I wanted to find out which of 13 crystals of three elements had a band gap of 1.95 eV, within 0.10 eV. The candidates were calculated one at a time with HSE06+D3(BJ) in the unnamed code. All crystals had first been relaxed with r2SCAN+D3(BJ), and these structures were then used for the calculations. Before the search began, the mean atomic mass of each candidate was known. It is given below.

```
candidate   structure  mean atomic mass (u)
TaMo4Se10          P1                    90
CuH6C2         P2_1/c                    10
Ge3As2P          C2/m                    66
HfSnS4          P-3m1                    71
Te3H8C16   P2_12_12_1                    22
TiGeTe6          C2/m                   111
Hf3TiTe8         R-3m                   134
WMo3Se8          Imm2                    92
H8C16O3    P2_12_12_1                     9
VClO             Pmmn                    34
ScSiSe3           R-3                    62
Nb3ReSe8           Cm                    91
Te6H2C7           P-1                    57
```

Among crystals of three elements, a higher mean atomic mass had mostly come with a smaller band gap in earlier results, so this trend was followed when picking candidates. First, WMo3Se8 was calculated, giving a band gap of 1.38 eV. Because the result was too low, the search turned to a lower mean atomic mass. HfSnS4, with a mean atomic mass of 71 u, gave 1.90 eV. The result was within the tolerance, so this crystal was the one looked for.